## Tuning the lattice parameter a of Al3Ag (Cu3Au type) by share of Ag replaced by Au

Using Quantum ESPRESSO with PBE, we search for the share of Ag replaced by Au giving Al3Ag (Cu3Au type) a lattice parameter a of 4.0580 Å, within 0.0010 Å. Only the settings 0, 25, 50, 75 and 100 % are available for runs.

At 25 %, the first result is 4.0693 Å.
This lies above the target. A second run at 50 % sets the direction and gives 4.0631 Å.
Linearly, the last two runs point to about 71 %. Running at 75 %, the nearest available, yields 4.0575 Å.
Since this falls within the tolerance, no further run is needed.